Search over biaxial strain in the (0001) plane for a chosen volume per atom of MgCdPI (P3m1)

The task is to find the biaxial strain in the (0001) plane at which MgCdPI (P3m1) has a volume per atom of 31.16 Å³, to within 0.04 Å³. I use r2SCAN+D3(BJ) in GPAW for the runs. The workflow only runs at a fixed set of settings, so I can choose among -1, -0.5, 0, +0.5 and +1 % and no other values.

My first run is at 0 % and gives 30.70 Å³.

At this point the result was too low. It is known that stretching a crystal usually gives it more volume, so the next run used +1 % and gave 31.14 Å³.

With that, the target is met and no further runs are needed.